**Transverse strain of GeSb2Te3Se (R3m) as a function of strain along [0001] under uniaxial stress**

The strain along [0001] under uniaxial stress at which the transverse strain of GeSb2Te3Se (R3m) equals 0.4 %, to within 0.1 %, is found by calculations in UPET 0.3.1 with PET-MAD-S 1.6. Runs can be carried out at -2.4, -1.2, +1.2 and +2.4 % and at no other setting.

The first run, at +2.4 %, gives -0.8 %. The last result is too low, and a crystal that is stretched in one direction usually shrinks across it. Accordingly, +1.2 % is tried next. It yields -0.4 %. From the last two runs, a straight line puts the target near -1.2 %. Taking the closest setting, -1.2 %, gives 0.4 %. The result lies within the tolerance, and the search stops here, after three runs.